The following runs, performed with SevenNet-0 in SevenNet 0.13.0, seek the pressure that brings the volume per atom of Ti2NbAlC2 (P3m1) to 12.33 Å³, with a tolerance of 0.04 Å³. Calculations are available only at the following settings: 0, 3, 6, 9 and 12 GPa.

A first calculation at 3 GPa returns 12.91 Å³. So far the result is too high. It is known that pressure lowers the volume per atom. The search therefore moves to 6 GPa, which yields 12.70 Å³. The straight line defined by the last two runs meets the target at approximately 11.3 GPa. The next run is therefore made at 12 GPa, the nearest available setting, giving 12.33 Å³. The deviation from the target is within the tolerance, and the search stops here.